### A hunt through point defects in crystals that contain silicon for a target substitution energy

Out of 9 point defects in crystals that contain silicon, which one comes to a substitution energy of 1.5 eV, within 0.1 eV? We check the candidates one after another with PET-MAD-S 1.6 in UPET.

The table below collects the change in volume per atom of each candidate, taken from earlier calculations.

| candidate | crystal structure | defect | change in volume (%) |
|---|---|---|---|
| Si3GeO8 | Cmmm | Al-doped, cell of 24 atoms | 2.2 |
| Si2GeSn | P-6m2 | Sb-doped, cell of 32 atoms | 0.1 |
| Si6GeC | R3 | Ga-doped, cell of 32 atoms | -0.1 |
| Si7Sn | P-43m | P-doped, cell of 32 atoms | -0.6 |
| CdSiAs2 | I-42d | Al-doped, cell of 32 atoms | -0.9 |
| Si4SnC5 | P3m1 | Sb-doped, cell of 40 atoms | 2.1 |
| Ti3TaSi4 | Pmmm | Ge-doped, cell of 32 atoms | 0.8 |
| Co4SiGe3 | R3 | Bi-doped, cell of 32 atoms | 4.9 |
| TaSiC2 | P3m1 | In-doped, cell of 48 atoms | 1.9 |

For point defects in crystals that contain silicon, earlier results show that change in volume per atom and substitution energy tend to rise together: a larger change in volume per atom mostly means a higher substitution energy. We use this to pick the next candidate.

The search begins with Al-doped CdSiAs2, giving 0.0 eV. Since the value falls short, we look for a larger change in volume per atom and choose Ge-doped Ti3TaSi4, with 0.8 %. Its result is 0.2 eV. The result is below the target, so we turn to a crystal with a larger change in volume per atom, namely Sb-doped Si4SnC5 (2.1 %), which gives 3.2 eV. The linear estimate from the last two results is a change in volume per atom of about 1.4 %. That makes In-doped TaSiC2, with 1.9 %, the nearest remaining match, and it gives 2.5 eV. After four runs, the search comes up empty. Going by the results so far and the rule that guided the search, the crystal we want should have a change in volume per atom between 0.8 % and 1.9 %, yet none of the remaining candidates falls in that window. The closest result was that of In-doped TaSiC2, at 2.5 eV.